# Search among crystals of four elements for a specified effective electron mass

For 14 crystals of four elements, the task is to find one whose effective electron mass equals 0.111 mₑ within 0.020 mₑ, by calculating the effective electron mass of single candidates in GPAW with PBE. The geometries were taken from an earlier relaxation with r2SCAN.

Values of minimum direct gap from earlier calculations are given for all candidates in the following table.

```
candidate    structure  minimum direct gap (eV)
Ba3SrSn2O8        Amm2                    2.807
MgBeCd2S4         P3m1                    1.730
Cs2NaYCl6        Fm-3m                    5.088
SnPbCl2F2         P4mm                    3.098
Hf2SiGeO8         Cmm2                    2.856
BaSrTi2O6       P4/mmm                    1.923
SnPbBr2F2         P4mm                    2.263
ScCdS2Cl          P2/m                    1.165
Ba2TiSnO6       P4/mmm                    2.903
Zn2Cd3HgS6          Cm                    0.937
Zn2Cd3HgTe6         Cm                    0.427
Cs2NaYF6         Fm-3m                    7.246
Zn4CdSe4S         Imm2                    1.237
LaTaPb2O6         C2/m                    2.006
```

The choice of candidates is guided by earlier results for crystals of four elements, in which a larger minimum direct gap mostly goes with a larger effective electron mass.

1. Starting with LaTaPb2O6, a value of 0.369 mₑ was obtained.
2. Since the value was above the target, Zn2Cd3HgS6 was tried next, with a smaller minimum direct gap of 0.937 eV. The result was 0.119 mₑ.

The target is met by Zn2Cd3HgS6, at 0.119 mₑ. The search required two runs.